The search is among 14 crystals that contain molybdenum. The target is a minimum direct gap of 2.222 eV, within 0.060 eV. Calculations are made singly, with LDA in GPAW 26.7.0. For the structures, an earlier relaxation with rev-vdW-DF2 was used.

The candidates are listed below, with their known mean atomic mass.

| candidate | structure | mean atomic mass (u) |
|---|---|---|
| WMo3O12 | Pm | 41 |
| Mo2Te3Se | P3m1 | 109 |
| W3MoSe3S5 | Pm | 87 |
| WMoSeS3 | Pm | 76 |
| W2Mo2Te7S | Pm | 124 |
| WMoTe4 | Pmmn | 132 |
| WMoSe4 | Pmma | 99 |
| WMoO6 | Pmc2_1 | 47 |
| W3MoTe4Se4 | Pm | 123 |
| WMo2Se2S4 | P3m1 | 74 |
| WMo3Te2Se6 | P3m1 | 100 |
| MoBr2O2 | Cc | 58 |
| W2Mo2Te7S | Cm | 124 |
| CrMoSe4 | P-6m2 | 77 |

It has been found for crystals that contain molybdenum that, where the mean atomic mass is higher, the minimum direct gap is mostly smaller. This guides the search. A first calculation is made for W2Mo2Te7S (Cm). It gives 0.765 eV. Too low a value is found. Next comes WMo3O12, whose mean atomic mass is lower, at 41 u. The result is 2.187 eV. This crystal is accordingly the one looked for, and no further crystals are examined.